Locating the share of K replaced by Cs at which KS (P-62m) reaches a set formation energy

For KS (P-62m), we look for the share of K replaced by Cs at which the formation energy equals -0.964 eV/atom to within 0.001 eV/atom. Each run uses PET-OMAD-S in UPET 0.3.1. Calculations can be done at 0, 16.7, 50 and 83.3 % only, which sets the resolution of the answer.

A first run at 50 % yields -0.972 eV/atom. Too low, but a single run does not tell us the direction. At 83.3 % the result is -0.994 eV/atom.

Reversing direction, the run at 0 % returns -0.964 eV/atom. This is within the tolerance, so the search stops here.